## Matching a target band gap within a set of crystals of space group Pnnm

The task is to find, among 11 crystals of space group Pnnm, a crystal with a band gap of 0.46 eV within 0.09 eV. We calculate one candidate after another with r2SCAN, using the unnamed code. Each candidate comes with a known mean atomic mass, listed in the table below.

| candidate | mean atomic mass (u) |
|---|---|
| HfMoN2 | 75.6 |
| PtSn2 | 144.2 |
| Nb2C | 65.9 |
| AlS | 29.5 |
| CaCl2 | 37.0 |
| FeTe2 | 103.7 |
| GaS | 50.9 |
| OsAs2 | 113.4 |
| TiMoN2 | 43.0 |
| CoHO2 | 23.0 |
| InS | 73.4 |

Earlier results show a trend for crystals of space group Pnnm. When their mean atomic mass is higher, their band gap is mostly smaller, so I let this guide the choice.

Our first calculation treats InS and gives a band gap of 1.79 eV. This is above the target, so we pick a crystal with a higher mean atomic mass next: FeTe2, with a mean atomic mass of 103.7 u. It gives 0.43 eV. The search stops here, after two runs, because this crystal meets the target closely enough.